Screening crystals that contain selenium for a target density

The search covers 11 crystals that contain selenium, and ends when a candidate with a density of 6.658 g/cm³, within 0.100 g/cm³, is found. Each PBE calculation is done in VASP.

For each candidate, the mean atomic mass is known in advance:

| candidate | structure | mean atomic mass (u) |
|---|---|---|
| In2WSe3 | P6/mmm | 108 |
| Li2Se3 | P-3m1 | 50 |
| Sn3Se2 | P-3m1 | 103 |
| MgSe | Cmmm | 52 |
| Pt2SnSe3 | P-4m2 | 124 |
| Si3Se2 | R-3m | 48 |
| Ga4SeS | P4/mmm | 65 |
| Be4Se3 | C2 | 39 |
| SbSe5 | R-3m | 86 |
| Cd3TeSe2 | P3m1 | 104 |
| Sn2SeS3 | P-3m1 | 69 |

In earlier results for crystals that contain selenium, those with a higher mean atomic mass have mostly had a higher density. This trend, which holds for crystals that contain selenium, is used to guide the choice.

SbSe5 is tried first and gives 4.806 g/cm³.

The value is below the target. The next candidate has a higher mean atomic mass: In2WSe3, at 108 u, which gives 6.706 g/cm³.

With this result the crystal sought has been found, and the search ends.